For MgTe (wurtzite), the task is to tune the pressure until the density is 3.724 g/cm³ to within 0.020 g/cm³. The calculations were done with rSCAN in VASP. For reference, the setup only allows runs at 0, 1, 2, 3 and 4 GPa.

The first setting tried is 4 GPa, which gives 4.084 g/cm³. The value so far is too high. Since pressure raises the density, the next setting to try is 3 GPa, which gave 4.005 g/cm³.

A straight-line fit to the last two runs points to about -0.6 GPa. The nearest setting is 0 GPa, with a result of 3.735 g/cm³. That sits within the tolerance of the target, so no further runs are needed. Total: three runs.